We seek the biaxial strain in the (001) plane at which Sr2TiSnO6 (I4/m) attains a strain normal to the plane of 2.0 % to within 0.2 %, determining it through optB88-vdW calculations in SIESTA 5.4.2. Calculations are available only at -2.4, -1.2, +1.2 and +2.4 %, so the answer has to be drawn from these settings.

The first run, at +1.2 %, gives −0.8 %.

The result so far was too low, and since a crystal that is stretched in a plane usually gets thinner across it, the next run used −2.4 %, which gave 1.9 %. Since this meets the target of 2.0 % within the tolerance, the search ended here, having required two runs in all.